## A scan over the pressure to reach a wanted minimum direct gap for ZrO2 (fluorite)

The question here is at which pressure the minimum direct gap of ZrO2 (fluorite) reaches 3.83 eV, within 0.01 eV. We answer it with RPBE calculations in SIESTA. We took structures that had already been relaxed with PBE. Runs can be done at 0, 1.5, 3 and 6 GPa, but not at any setting in between or beyond.

The search begins at 0 GPa, with a result of 3.78 eV. Starting at one end of the range gave a value below what we want. From here the search can only go one way, so we try 3 GPa. The result is 3.83 eV. This lies within the tolerance, and we stop here after two runs.